The question here is at which pressure the mean nearest-neighbour distance of MoSi2 (I4/mmm) reaches 2.587 Å, within 0.001 Å. I answered it with PBEsol calculations in VASP. The calculations can only be done at 0, 1.5, 3, 4.5 and 6 GPa.

At 6 GPa, the first run gives 2.572 Å.

So far the result is too low. Since pressure usually brings the atoms closer together, the next setting should be 4.5 GPa. The run with 4.5 GPa gives 2.576 Å.

The last two runs define a straight line. This line reaches the target at roughly 0.4 GPa. The run at the nearest setting, 0 GPa, gives 2.588 Å.

The result matches 2.587 Å within the tolerance. So the search stops after three runs.